Question: which of 15 films that contain indium has a surface energy of 1.71 J/m², within 0.05 J/m²? The surface energy is calculated one candidate at a time with PBEsol in Quantum ESPRESSO 7.5. The table lists the mean nearest-neighbour distance of each candidate, taken from earlier calculations.

| candidate | crystal structure | film | mean nearest-neighbour distance (Å) |
|---|---|---|---|
| AlIn2Sb3(11-20) | P3m1 | 4.5 Å | 2.70 |
| InAlN2(11-20) | P3m1 | 5.0 Å | 1.90 |
| InAs(10-10) | wurtzite | 11.2 Å | 2.61 |
| GaInN2(11-20) | R3m | 6.7 Å | 1.94 |
| GaIn2SbAs2(010) | Imm2 | 12.9 Å | 2.55 |
| GaInSb2(11-20) | P3m1 | 4.5 Å | 2.65 |
| AlGaIn2N4(11-20) | R3m | 8.3 Å | 1.96 |
| AlGaInN3(001) | P2_1 | 4.9 Å | 1.87 |
| In5SbP4(100) | I-4m2 | 4.3 Å | 2.51 |
| In2CO(11-20) | P-6m2 | 7.7 Å | 2.16 |
| GaInO3(100) | C2/m | 12.7 Å | 1.91 |
| Mg4InSb(11-20) | R-3m | 4.8 Å | 2.82 |
| InAg(11-20) | P3m1 | 7.8 Å | 2.79 |
| SrAl2InSb(11-20) | P3m1 | 4.5 Å | 2.82 |
| InMo3Se3(0001) | P6_3/m | 11.2 Å | 2.64 |

Earlier results for films that contain indium show that those with a larger mean nearest-neighbour distance mostly have a lower surface energy. This guides the choice of the next candidate. First candidate: GaInN2(11-20), surface energy 1.44 J/m². Below target. Next is AlGaInN3(001), with a smaller mean nearest-neighbour distance of 1.87 Å: 2.07 J/m². From the last two results on a straight line, the target lies at about 1.91 Å in mean nearest-neighbour distance. The run on GaInO3(100) (1.91 Å) gives 0.50 J/m². The result is too low. Moving to a smaller mean nearest-neighbour distance, InAlN2(11-20) at 1.90 Å gives 1.68 J/m². This crystal matches the target within the tolerance, which ends the search after four runs.